Band gap across crystals that contain potassium and choice of a crystal with the wanted value

Calculations with PBEsol (FLEUR MaX-R8.1) were run on one candidate after the other to find which of 12 crystals that contain potassium has a band gap of 3.86 eV, with a tolerance of 0.20 eV. All crystal structures were relaxed beforehand with r2SCAN.

Already available for all candidates is the mean atomic mass, as listed here.

| candidate | structure | mean atomic mass (u) |
|---|---|---|
| K2Au3 | Immm | 133.8 |
| Rb2KAlF6 | Fm-3m | 35.1 |
| K2PtCl6 | Fm-3m | 54.0 |
| K3ScCl6 | Fm-3m | 37.5 |
| KI | rock salt | 83.0 |
| KSnSb | P6_3mc | 93.2 |
| CsKF2 | P4/mmm | 52.5 |
| Rb2KInF6 | Fm-3m | 43.9 |
| KPbP | Imma | 92.4 |
| K2Mg2SbP | P4mm | 46.6 |
| KSrZrNbO6 | F-43m | 40.7 |
| KIn6Au4 | P-6m2 | 137.8 |

Since, for crystals that contain potassium, a higher mean atomic mass has mostly been found together with a smaller band gap, this trend served as a guide for the choice.

The search opens with KSnSb, whose band gap comes out at 0.26 eV.

Below target. Next is Rb2KAlF6, chosen for its lower mean atomic mass (35.1 u), with the result 6.61 eV.

From a straight line through the two most recent results, the target corresponds to a mean atomic mass of roughly 60.3 u. The nearest remaining candidate, K2PtCl6 (54.0 u), gives 1.66 eV.

A straight line through the last two results puts the target at a mean atomic mass of about 45.6 u. Of the remaining candidates, K2Mg2SbP comes nearest (46.6 u) and gives 1.11 eV.

Against the expectation from the mean atomic mass, K2Mg2SbP moves the result away from the target, showing that other factors matter as well. Since the value is below the target, the next choice is K3ScCl6, whose mean atomic mass is lower at 37.5 u. The result is 4.02 eV.

Because this result lies within the tolerance, this crystal is the one sought, identified after five runs.